Finding the biaxial strain in the (001) plane that gives Ga3AlAs4 (P-4m2) a chosen maximum zone-centre phonon frequency without LO shift

The target is a maximum zone-centre phonon frequency without LO shift of 333.3 cm⁻¹ for Ga3AlAs4 (P-4m2), within 2.0 cm⁻¹. The setting to vary is the biaxial strain in the (001) plane. Each run uses GFN1-xTB in tblite. We can run the calculation at -1, 0, +1 and +2 %, and at no other setting.

We start at 0 %. The result is 336.7 cm⁻¹.

The result exceeds the target. We need a second point to see the trend. At +2 %, the value is 321.5 cm⁻¹.

The results at 0 % and +2 % bracket the target. We try +1 %, which lies in between. The value is 328.7 cm⁻¹.

The target 333.3 cm⁻¹ lies between the results for 0 % and +1 %. No setting exists between these two. Neither result is within the tolerance. The best available is 0 %, giving 336.7 cm⁻¹. A line through both results meets the target at roughly +0.4 %.

Each run described above appears once in the next table. The rows follow the order of the calculations.

```
strain (%)  max. phonon at Γ, no LO shift (cm⁻¹)
0                                          336.7
2                                          321.5
1                                          328.7
```